Among 10 crystals of space group P3m1, we looked for a mean nearest-neighbour distance of 2.3314 Å to within 0.0100 Å, calculating one candidate at a time with LDA in CP2K 2026.2.

Each candidate's mean atomic mass was available before the search:

```
candidate    mean atomic mass (u)
MgZn3Te4                       91
Zn3Se2S                        64
Si11Ge                         32
Al2InSb3                       89
Sb5AsTe3Se3                   109
Zr2Se3S                        75
ZnCdTe2                       108
MgGeN2                         31
Al2CuSnS5                      44
GaIn3Se3S                      85
```

Earlier results had shown that, for crystals of space group P3m1, the mean atomic mass and mean nearest-neighbour distance mostly rise together, a higher mean atomic mass going with a larger mean nearest-neighbour distance. This informed the choice. First calculated was Zn3Se2S, with a mean nearest-neighbour distance of 2.3568 Å. The value was above the target. We moved to a lower mean atomic mass and took Al2CuSnS5 (44 u), which gave 2.4110 Å. The result for Al2CuSnS5 moved away from the target, against the rule of thumb, so the mean atomic mass was not all that counted. The search went on. Since the result was too high, we chose Si11Ge, with a lower mean atomic mass (32 u). Its result was 2.3350 Å. It was within the tolerance, so this crystal was the one sought and the search stopped.